### Matching a chosen ionisation energy among films that contain magnesium: a worked exercise

The task is to find, among 10 films that contain magnesium, a crystal with an ionisation energy of 4.967 eV, within 0.040 eV. The ionisation energy is computed for one candidate after another, using PBE0@PBE in GPAW. The geometries used here come from an earlier relaxation with r2SCAN.

The table lists the band gap of each candidate. These values come from earlier calculations.

```
candidate           crystal structure    film  band gap (eV)
MgO(001)                    rock salt  12.6 Å          5.928
MgSb2O6(100)                 P4_2/mnm   7.1 Å          4.256
Mg3P2(111)                      Pn-3m   7.0 Å          2.792
Mg4PBr5(10-10)                  P-62m  13.6 Å          3.927
Mg5Te3Se2(100)                   C2/m   4.6 Å          2.954
Mg3Se2S(11-20)                   P3m1   8.3 Å          4.574
Mg3Zn2CdTe6(10-10)               P31m  20.1 Å          3.150
MgZnSe2(11-20)                   P3m1  10.4 Å          3.963
MgGeO2(001)                      Pnma  10.1 Å          3.291
MgCdSeS(11-20)                   P3m1   6.2 Å          3.883
```

Earlier results for films that contain magnesium show a trend. Those with a larger band gap mostly have a higher ionisation energy. We use this to guide the choice. A first calculation for Mg3Se2S(11-20) yields an ionisation energy of 7.286 eV. This is too high. So we choose a crystal with a smaller band gap: Mg3P2(111), with 2.792 eV. It gives 4.989 eV. The result agrees with the target 4.967 eV within the tolerance. The search ends with this crystal after two runs.